We want to find the share of Sr replaced by Ba at which the mean nearest-neighbour distance of Sr2ZrO4 (I4/mmm) comes to 2.215 Å, to within 0.004 Å, using r2SCAN calculations in VASP. We can run the calculation at 0, 25, 50, 75 and 100 %, but not at settings between these values.

The first run, at 75 %, gives 2.236 Å. This is too high. A single run says nothing about which way the value moves, so we tried 25 % as well and got 2.193 Å. Taking a straight line through the last two runs, we expect the target near 51 %. The run at 50 %, the nearest setting available, gives 2.214 Å. The value is within the tolerance, and we stopped the search at this point, after three runs in total.